This page records a search for the biaxial strain in the (001) plane that gives ZrTiSi4 (Amm2) a volume per atom of 16.031 Å³, within 0.020 Å³. All runs were made with SevenNet-0 in SevenNet 0.13.0. Runs can be performed at the following settings only: -1.2, 0, +1.2 and +2.4 %.

A first run at 0 % gives 15.723 Å³.

It is known that stretching a crystal usually gives it more volume. With the current value too low, the search was therefore moved to +1.2 %, which gave 15.866 Å³.

From a straight line through the last two results, the target is expected near +2.6 %. The run is made at +2.4 % and gives 16.018 Å³.

The result lies close enough to the target, and no further runs are needed. In total, three runs were made.